Screening crystals of three elements by band gap

This search goes through 9 crystals of three elements looking for a band gap of 1.322 eV within 0.100 eV. The band gap of each candidate comes from a separate PBE+D3 calculation in CP2K 2026.2. Before these calculations, the crystal structures had been relaxed with PBEsol.

To guide the choice, here is the known mean atomic mass of each candidate.

| candidate | mean atomic mass (u) |
|---|---|
| AlGa2N3 (Cmc2_1) | 34.74 |
| MgZnO2 (P-4m2) | 30.42 |
| GaAlN2 (Cm) | 31.18 |
| ZnCd2Te3 (Cm) | 112.17 |
| AlGaO3 (Cm) | 28.94 |
| Al2InP3 (P3m1) | 43.62 |
| In2TeS2 (I4/mmm) | 84.27 |
| Ga2BiSb (R3m) | 117.55 |
| Cd2TeSe (R3m) | 107.85 |

Earlier results for crystals of three elements show that those with a higher mean atomic mass mostly have a smaller band gap. This guides which candidate to try next. To begin, we calculate AlGaO3 and obtain 3.223 eV. The result is above the target. Next is In2TeS2, whose mean atomic mass is higher at 84.27 u, and it comes out at 0.000 eV. Too low, so we pick a candidate with a lower mean atomic mass. Al2InP3 has 43.62 u and gives 1.337 eV. This crystal meets the target within the tolerance. The search took three runs in total.